The biaxial strain in the (0001) plane at which Si3N4 (P31c) reaches the wanted volume per atom

The aim was a volume per atom of 10.370 Å³ for Si3N4 (P31c), within 0.030 Å³, by adjusting the biaxial strain in the (0001) plane. All runs were PBEsol calculations in VASP. Bear in mind that the only settings available for runs are -3.6, -2.4, -1.2 and 0 %.

To begin with I did a run at 0 % and got 10.532 Å³.

Because stretching a crystal usually gives it more volume, a value that is too high tells you which side of the range to search. I therefore went to -1.2 % and got 10.355 Å³.

That falls within the tolerance, so no further runs were needed.

Exactly 10.370 Å³ would, by interpolation between the runs, correspond to about -1.10 %.